The task is to find, among 11 point defects in crystals that contain silicon, one with a substitution energy of 2.54 eV, to within 0.20 eV. Each candidate is calculated separately with MACE-MPA-0 in MACE 0.3.16.

Previous calculations provide the change in volume per atom of each candidate. They are listed in the table below.

\begin{tabular}{lrrr}
\hline
candidate & crystal structure & defect & change in volume (\%) \\
\hline
Al2SiO5 & Pnnm & Sn-doped, cell of 32 atoms & 3.359 \\
ZnSiN2 & R3m & C-doped, cell of 28 atoms & 0.488 \\
CoPtSi4 & R-3m & Al-doped, cell of 24 atoms & 2.880 \\
Si3Sn3N8 & P-6 & C-doped, cell of 28 atoms & 1.299 \\
Ti3MoSi4 & Pmmm & Fe-doped, −1.5\% biaxial strain in the (010) plane, cell of 32 atoms & -0.964 \\
SiSnC2 & P3m1 & Al-doped, cell of 36 atoms & 0.492 \\
MoSiC & I4mm & As-doped, cell of 27 atoms & 2.156 \\
HfNi2Si2 & I4/mmm & Co-doped, cell of 25 atoms & -0.119 \\
Si3Ge3N8 & P-6 & In-doped, cell of 28 atoms & 5.091 \\
YRh2Si2 & I4/mmm & Pt-doped, cell of 25 atoms & 0.203 \\
SiPbC2 & P-4m2 & Al-doped, cell of 32 atoms & 0.857 \\
\hline
\end{tabular}

Earlier data on point defects in crystals that contain silicon show a tendency that helps here. Those with a larger change in volume per atom mostly also have a higher substitution energy, and the next candidate is chosen accordingly.

For Sn-doped Al2SiO5, the first candidate, the calculated substitution energy is 5.06 eV. Since the result lies above the target, we turn to a crystal with a smaller change in volume per atom. This is C-doped Si3Sn3N8, at 1.299 %, and it gives 2.65 eV. This crystal meets the target of 2.54 eV, and the search stops after two runs.